Determination of the strain along [010] under uniaxial stress at which ZrTiSi2 (Pmn2_1) attains a target density

Target: a density of 5.099 g/cm³ (tolerance 0.005 g/cm³) for ZrTiSi2 (Pmn2_1), adjusted through the strain along [010] under uniaxial stress. Method: r2SCAN, VASP. Within this data set, the setting takes the values -4.5, -3, -1.5 and 0 % only.

The search starts at -3 %, with a result of 5.066 g/cm³. The value obtained so far is too low, and stretching a crystal usually lowers its density. The search therefore moved to -4.5 %, where the result is 5.100 g/cm³.

The result agrees with the target of 5.099 g/cm³ within the tolerance, so no further runs were made. The setting that would give exactly 5.099 g/cm³, interpolated between the runs, is about -4.46 %.